**Dependence of the mean nearest-neighbour distance of Na2CO3 (P6_3/mmc) on biaxial strain in the (0001) plane**

The aim is to find the biaxial strain in the (0001) plane at which the mean nearest-neighbour distance of Na2CO3 (P6_3/mmc) reaches 1.668 Å, within 0.001 Å. This is determined by calculations with r2SCAN in the unnamed code. Only the settings -1.5, -1, -0.5 and 0 % can be used for the runs.

At -0.5 %, the first calculation yielded 1.675 Å. It is known that stretching a crystal usually moves its atoms apart. Because the current value is too high, -1 % was chosen next, and it yielded 1.671 Å. From a straight line through the last two points, the target is expected at approximately -1.38 %, so the nearest available setting, -1.5 %, was used next, giving 1.668 Å. With this result inside the tolerance, the search was concluded after three runs.